At what pressure does CaTiO3 (cubic perovskite) reach a minimum direct gap of 2.900 eV, within 0.005 eV? Calculations with r2SCAN in VASP 6.6.1 can answer that, as follows. Only the following settings can be run: 0, 4, 8, 12 and 16 GPa.

The first calculation is at 4 GPa and yields 2.850 eV. Too low so far. To see which way the value moves, a second run at 8 GPa is needed, and it gives 2.876 eV. A straight line through the last two runs reaches the target at about 11.7 GPa. The nearest available setting is 12 GPa, which gives 2.898 eV. This result is close enough to 2.900 eV, and the search ends after three runs.

Here are all the runs described above, in the order they were made:

```
pressure (GPa)  minimum direct gap (eV)
4                                 2.850
8                                 2.876
12                                2.898
```